Target: a formation energy of -1.2529 eV/atom, within 0.0300 eV/atom. Candidates: 9 crystals that contain tin. Each is calculated in turn with PBE+D3(BJ), using the unnamed plane-wave code.

From earlier calculations, the candidates have the following volumes per atom:

```
candidate   structure  volume per atom (Å³)
PtSn2Se2S4       C2/m                 22.09
MgSnO2         P4/nmm                 14.51
SnSb2O6            R3                 15.01
ZnSn3O4          Pmm2                 17.41
TiNb2SnS8        P3m1                 19.38
SnSe2       CdI2 type                 25.57
TiSnSe2S2          Pm                 22.34
Hf2Sn2Se7S         Cm                 24.97
NbSn2Se2S4       P3m1                 22.02
```

Earlier results for crystals that contain tin show that those with a larger volume per atom mostly have a higher formation energy. This guides the choice.

The first candidate is NbSn2Se2S4. Its formation energy comes out as -0.6197 eV/atom. Since the value is too high, the next candidate has a smaller volume per atom: ZnSn3O4, with 17.41 Å³. Result: -1.2383 eV/atom. This crystal meets the target -1.2529 eV/atom, and the search ends.